Target: a minimum direct gap of 4.91 eV for LaLuAl2O6 (R32), within 0.02 eV, set by biaxial strain in the (0001) plane. Runs use PBE in VASP. Calculations are available only at 0, +1, +2 and +3 %.

The search begins at +3 %, giving 4.64 eV.

Since the first run, at an extreme setting, came out too low, only the settings on one side remain. Setting +2 % follows and gives 4.82 eV.

The change went the right way but not far enough. At +1 %, further on, the result is 4.90 eV.

The result is within the tolerance, so the search stops here, after three runs.